**Matching a desired electron affinity within sheets that contain sulfur**

The aim is to find, among 12 sheets that contain sulfur, a crystal whose electron affinity is 1.636 eV within 0.090 eV. Each candidate is calculated in turn with PBEsol in VASP 6.6.1. The band gap of each candidate is known from earlier calculations. The values are listed below.

| candidate | band gap (eV) |
|---|---|
| CrSBr | 0.4 |
| Zr4TeSeS6 | 0.3 |
| CaAl2S4 | 1.7 |
| AlGaP2S6 | 1.5 |
| Nb2MoSe3S3 | 0.2 |
| W3Te2S4 | 1.5 |
| Hf3SnSe2S6 | 0.0 |
| Zr2Hf2TeSe3S4 | 0.0 |
| BeAl2S4 | 1.7 |
| Sr3SO6 | 2.6 |
| NbS2I2 | 1.4 |
| ZrHf2PtS8 | 0.8 |

The choice of candidates is guided by earlier results for sheets that contain sulfur. In these, the electron affinity is mostly smaller when the band gap is larger.

1. Starting with NbS2I2, the result is 3.984 eV.
2. The value lies above the target. The next choice is Sr3SO6, with a larger band gap of 2.6 eV. It gives 1.580 eV.

The crystal therefore meets the target. No further candidates were examined.